The aim is to find which of 13 crystals of three elements has a longitudinal speed of sound of 4.14 km/s, to within 0.20 km/s. The longitudinal speed of sound is calculated for one candidate at a time with PET-OMat-S in UPET.

For reference, the table below lists the volume per atom of every candidate from previous calculations.

```
candidate  structure  volume per atom (Å³)
TiAl2Co       P4/mmm                13.877
Ga5As4P          I-4                23.191
AlCu7Ag8        P3m1                15.179
Ti3WO8          C2/m                11.122
Ti2MnFe       P4/mmm                13.072
NbMo2Si6        C222                13.919
CuAuSn2         Imm2                21.706
Fe2Ni5Pt        Pmmm                11.735
AgPN2          I-42d                11.274
Al5As2P3         R3m                21.898
AuSn2Sb        P-3m1                27.602
Al2AsP            Cm                22.163
Zn2TeS           R3m                24.798
```

Earlier results for crystals of three elements show that those with a larger volume per atom mostly have a lower longitudinal speed of sound, which guides the choice of candidate. First, Ti2MnFe is calculated: 6.44 km/s. The result exceeds the target, so a crystal with a larger volume per atom is needed. CuAuSn2, with 21.706 Å³, gives 3.44 km/s. As the result is too low, the search moves to a smaller volume per atom, choosing AlCu7Ag8 (15.179 Å³). This gives 4.01 km/s. This is the crystal being sought, so the search ends here.